The formation energy of 11 crystals that contain germanium is calculated one by one with PBEsol in GPAW until one comes to 0.298 eV/atom within 0.040 eV/atom. The table lists the volume per atom of every candidate, taken from earlier calculations.

```
candidate   structure  volume per atom (Å³)
BeGeBi2          P3m1                 27.52
MgGeO3            R-3                  9.84
HfCo6Ge6       P6/mmm                 12.77
Hf4GeSn3        P-43m                 31.93
GeSn2C     I2_12_12_1                 20.95
InGeBiSe4       I-4m2                 25.33
GeSe        rock salt                 21.42
MgGeAsP           R3m                 23.68
Si2Ge3Sn         C222                 23.54
Si5GePb2           Cm                 24.43
Hf2NbWGe8        Pmmm                 16.36
```

Within crystals that contain germanium, earlier data link a larger volume per atom with a higher formation energy in most cases. This guides the choice, and the rule is not applied beyond crystals that contain germanium.

1. The search begins with Si2Ge3Sn, whose formation energy comes out at 0.058 eV/atom.
2. Below target, so a larger volume per atom is needed. InGeBiSe4, at 25.33 Å³, gives −0.261 eV/atom.
3. InGeBiSe4 does not follow the rule of thumb, and the volume per atom evidently is not all that matters. The search goes on. The next candidate, Hf4GeSn3, has a larger volume per atom of 31.93 Å³ and gives 0.714 eV/atom.
4. A straight line through the last two results puts the target at a volume per atom of about 29.11 Å³. BeGeBi2 comes nearest among those left (27.52 Å³) and gives 0.279 eV/atom.

The search stops here, since this crystal meets the target. Total: four runs.